Picking out one of the crystals of space group Pmmm that contain selenium by its density

The task is to pick, from 11 crystals of space group Pmmm that contain selenium, one with a density of 5.3 g/cm³, allowing 0.1 g/cm³ either way. The density of each candidate is calculated with r2SCAN in VASP, one at a time. Here are the candidates with their mean atomic mass, which is known in advance.

| candidate | mean atomic mass (u) |
|---|---|
| Pb4TeSeS2 | 137.4 |
| Cd3SnTe2Se2 | 108.6 |
| Ge3SnTe2Se2 | 93.7 |
| Sn4TeSeS2 | 93.2 |
| Pb4TeSe2S | 143.3 |
| Na3InSe2 | 57.0 |
| Hg4TeSeS2 | 134.1 |
| SiGeSn2Se8 | 80.8 |
| CdHg2SnSe4 | 118.5 |
| NaSc2AgTeSe3 | 73.2 |
| Mg3HgTe2Se2 | 85.8 |

A useful guide here comes from earlier results for crystals of space group Pmmm that contain selenium. In these, a higher mean atomic mass is mostly found together with a higher density, and we chose candidates accordingly.

Our first choice is Hg4TeSeS2, with a calculated density of 9.4 g/cm³. We need to bring the value down, so the next crystal should have a lower mean atomic mass. We pick NaSc2AgTeSe3 (73.2 u) and get 5.3 g/cm³. This crystal fulfils the target of 5.3 g/cm³. It is the one we were looking for, found after two runs.